**Pressure and the lattice parameter c of K2ReCl2F4 (P4/mmm)**

This section determines the pressure at which the lattice parameter c of K2ReCl2F4 (P4/mmm) reaches 9.12 Å, within 0.08 Å. The question is answered by calculations with PBE in GPAW 26.7.0. Only the settings 0, 1.5, 3, 4.5 and 6 GPa are accessible to calculation.

The first run, at 0 GPa, gives 10.75 Å. It is known that pressure usually shortens the lattice parameters. As the value at this stage is too high, the search proceeds to 3 GPa, which gives 9.74 Å. The last two runs, joined by a straight line, indicate the target at roughly 4.8 GPa. The closest setting that can be used is 4.5 GPa, where the result is 9.40 Å. A straight line fitted to the last two values meets the target at approximately 5.7 GPa. The run at 6 GPa, the setting closest to this estimate, returns 9.14 Å. The value falls within the accepted tolerance, which brings the search to an end after four runs.

The complete set of runs is given in the table below, in chronological order.

```
pressure (GPa),c (Å)
0,10.75
3,9.74
4.5,9.40
6,9.14
```